## Determination of the biaxial strain in the (001) plane that gives ZnO (zinc blende) a specified volume per atom

To establish the biaxial strain in the (001) plane that gives ZnO (zinc blende) a volume per atom of 11.851 Å³, within 0.010 Å³, a series of WC calculations is run in GPAW 26.7.0. Calculations are available only at -2, -1, 0, +1 and +2 %.

The first run, at -2 %, gives 11.638 Å³. The value obtained so far is too low. Since stretching a crystal usually gives it more volume, the next setting is -1 %, which gives 11.706 Å³. The last two results, joined by a straight line, point to about +1.1 %. The nearest available setting is used, at +1 %, and gives 11.811 Å³. A linear estimate from the last two runs places the target at about +1.8 %. The run is made at +2 %, the nearest available setting, and gives 11.848 Å³. With this result inside the tolerance, the search is complete after four runs.